## Finding the strain along [0001] under uniaxial stress that gives TeSeO6 (R-3) a target minimum optical phonon frequency

At which strain along [0001] under uniaxial stress does the minimum optical phonon frequency of TeSeO6 (R-3) come to 228.0 cm⁻¹, within 0.8 cm⁻¹? To answer this, r2SCAN calculations are run in the unnamed plane-wave code at several settings. Calculations are possible at -1.2, 0, +1.2 and +2.4 %. Settings in between these values are not covered.

At 0 %, the first calculation gives 233.1 cm⁻¹. The result lies above the target. With only one run, the direction is not yet known, so the next run is placed at +1.2 %. It gives 229.8 cm⁻¹. A straight line through the last two runs reaches the target at about +1.9 %. The nearest available setting is +2.4 %, which gives 226.0 cm⁻¹. The target of 228.0 cm⁻¹ lies between the results for +1.2 % and +2.4 %, which are neighbouring settings, but neither result is within the tolerance. The closest is +1.2 %, with 229.8 cm⁻¹. A straight line between the two results reaches the target at about +1.8 %.